Our question: at what pressure does the Fermi velocity of TiTaRu2 (P4/mmm) reach 3.193 ×10⁵ m/s, within 0.007 ×10⁵ m/s? We answer it with PBE calculations in FLEUR MaX-R8.1. Keep in mind where the structures come from. They were relaxed earlier with PBEsol. Our choice is limited to 0, 2, 4 and 8 GPa. Any other setting is outside what we can compute.

First try: 0 GPa. This gives 3.158 ×10⁵ m/s. The first run sat at the edge of the available settings. Its result was too low, so every remaining candidate lies on one side. We try 2 GPa and get 3.197 ×10⁵ m/s. This is within the tolerance, and the search ends. In total we made two runs. Between the runs, interpolation places exactly 3.193 ×10⁵ m/s near 1.79 GPa.